The aim is to find, among 10 crystals with the wurtzite structure, a crystal whose lattice parameter c is 6.90 Å within 0.05 Å. Each candidate is calculated in turn with PW91 in GPAW. The known mean atomic masses of the candidates are listed below.

| candidate | mean atomic mass (u) |
|---|---|
| AlN | 20.5 |
| CdTe | 120.0 |
| GaAs | 72.3 |
| PtSi | 111.6 |
| SiGe | 50.4 |
| HgS | 116.3 |
| AlP | 29.0 |
| AlSb | 74.4 |
| HgTe | 164.1 |
| AlAs | 51.0 |

For crystals with the wurtzite structure, earlier results show that the lattice parameter c is mostly larger when the mean atomic mass is higher, so the next candidate is chosen with that in mind.

First up is AlN, with a result of 5.02 Å. Since the value is too low, HgS follows, with its higher mean atomic mass of 116.3 u. The result is 6.93 Å. This crystal meets the target within the tolerance, which ends the search.